We want the biaxial strain in the (001) plane that brings the strain normal to the plane of Si (diamond) to -0.82 %, give or take 0.08 %. Calculations with LDA, run in SIESTA, are used to find it. The set-up allows -1, -0.5, +0.5 and +1 % only, so any answer has to come from one of these.

Starting at +0.5 %, the result is -0.40 %. Current result too high. Physically, a crystal that is stretched in a plane usually gets thinner across it. That points towards +1 %, which returns -0.80 %. That is within the tolerance of the target, so the search stops here after two runs.